## Target formation energy within crystals of three elements

Candidates are calculated one after another until one has a formation energy of -2.4452 eV/atom, within 0.0600 eV/atom. The pool holds 11 crystals of three elements. The method is PBE in the unnamed plane-wave code.

The following table lists each candidate with its mean atomic mass.

| candidate | mean atomic mass (u) |
|---|---|
| Zr3TeS2 (R32) | 77.57 |
| MgAuSn (half-Heusler) | 113.33 |
| Sn4AsP3 (Pm-3m) | 80.34 |
| CaBe3O4 (Amm2) | 16.39 |
| Mn2AsCl (P-6m2) | 55.06 |
| Ga3Cu3Sn2 (P4mm) | 79.65 |
| BaSrSi4 (P-3m1) | 56.22 |
| Al5BiSb4 (I-4m2) | 83.09 |
| Cr3MoO12 (P4) | 27.75 |
| Al4CuRu (P4/nmm) | 45.42 |
| MnAl2Ag (P4/mmm) | 54.19 |

The choice of candidate follows a rule for crystals of three elements. In earlier results, a higher mean atomic mass mostly came with a higher formation energy. For Zr3TeS2, the first candidate, the formation energy is -1.2847 eV/atom. The value is too high. The search moves to a lower mean atomic mass. For Cr3MoO12, with 27.75 u, the result is -1.5895 eV/atom. The target is lower. Hence CaBe3O4 is tried, whose mean atomic mass is lower at 16.39 u. Its value is -2.4558 eV/atom. With this result the search is complete after three runs. This crystal is the answer.